The task is to find, among 10 crystals that contain gallium, one with a minimum direct gap of 0.66 eV within 0.07 eV. The minimum direct gap is calculated with r2SCAN in VASP, candidate by candidate. Known mean atomic masses of the candidates:

| candidate | structure | mean atomic mass (u) |
|---|---|---|
| AlGaCu2O4 | Imm2 | 35.97 |
| Ga5Sb3As2 | Imm2 | 86.37 |
| ScAl2GaN4 | P3m1 | 28.08 |
| AlGa2As2P | Pm | 57.87 |
| Ga2B3P2N3 | Cm | 27.58 |
| Y2GaInN4 | R-3m | 52.30 |
| AlGa2InAs4 | Cm | 72.62 |
| AlGaInN3 | Cm | 42.26 |
| Al2GaAsP2 | P3m1 | 43.43 |
| LuAlGa2S6 | R3 | 53.38 |

Earlier results for crystals that contain gallium show that those with a higher mean atomic mass mostly have a smaller minimum direct gap. This guides the choice.

The first calculation, for LuAlGa2S6, gives 1.62 eV. The result is above the target, so the next candidate has a higher mean atomic mass. AlGa2InAs4, at 72.62 u, gives 0.62 eV. With the target, 0.66 eV, met, this is the crystal sought. The search ends after two runs.